We search for the pressure that brings the lattice parameter a of Ca2NbSnO6 (I4/m) to 5.538 Å, allowing 0.005 Å, using r2SCAN in VASP 6.6.1. The setting can take the values 0, 2.5, 5 and 7.5 GPa, and runs at intermediate settings are not possible.

The first run, at 2.5 GPa, gives 5.573 Å. The current result is too high, and pressure usually shortens the lattice parameters. The search accordingly continues with 7.5 GPa and obtains 5.504 Å. A straight line through the last two runs reaches the target at about 5.0 GPa. The nearest available setting is 5 GPa, which gives 5.538 Å. The result is close enough to 5.538 Å, and no further runs are needed.